CoN (zinc blende): setting the maximum zone-centre phonon frequency without LO shift by strain along [111] under uniaxial stress

The aim is to find the strain along [111] under uniaxial stress at which the maximum zone-centre phonon frequency without LO shift of CoN (zinc blende) reaches 638.78 cm⁻¹, to within 2.00 cm⁻¹. Calculations with PBE in VASP 6.6.1 are used for this. Calculations are restricted to -3.6, -2.4, -1.2 and 0 %, with no values in between.

Starting at 0 % gives 608.98 cm⁻¹. Because the opening run sat at an extreme of the range and fell short, the search can move in one direction only. -1.2 % is next and yields 620.37 cm⁻¹. The straight line through the two most recent runs meets the target at about -3.1 %. At -3.6 %, the nearest setting, the result is 638.99 cm⁻¹. That is close enough to 638.78 cm⁻¹, and the search finishes here.